## Biaxial strain in the (001) plane as a control on the volume per atom of YSc7N8 (P2/m)

For YSc7N8 (P2/m), the question is which biaxial strain in the (001) plane yields a volume per atom of 11.461 Å³ within 0.050 Å³. Calculations with PBEsol, carried out in VASP, provide the answer. It should be kept in mind that the calculations were restricted to -4.5, -3, -1.5 and 0 %.

At 0 %, the initial run returns 11.580 Å³.

The current value is too high, and the physics offers a clear guide here: stretching a crystal usually gives it more volume. Following this, the search turns to -3 %, where the value is 11.052 Å³.

Since the results at -3 % and 0 % bracket the target, we try -1.5 %, which lies between them, and obtain 11.315 Å³.

It is not possible to reach 11.461 Å³ within the tolerance with the available settings. The two neighbouring settings -1.5 % and 0 % give results on either side of it, the closer being 0 % at 11.580 Å³. Taking a straight line between them, the target would correspond to about -0.7 %.